Let us ask at what biaxial strain in the (0001) plane the density of SiO2 (P3_121) equals 2.526 g/cm³, allowing a tolerance of 0.009 g/cm³. The answer comes from calculations with PBE, made in VASP 6.6.1. Calculations are available only at the following settings: -2, -1, 0, +1 and +2 %.

We begin at 0 % and obtain 2.476 g/cm³. The value so far is too low. Since stretching a crystal usually lowers its density, the next setting lies on the side that corrects this, and it is -2 %. It gives 2.568 g/cm³. A straight line through the last two runs reaches the target at about -1.1 %. The nearest setting available is -1 %, which gives 2.522 g/cm³. This lies within the tolerance of the target, so the search ends after three runs.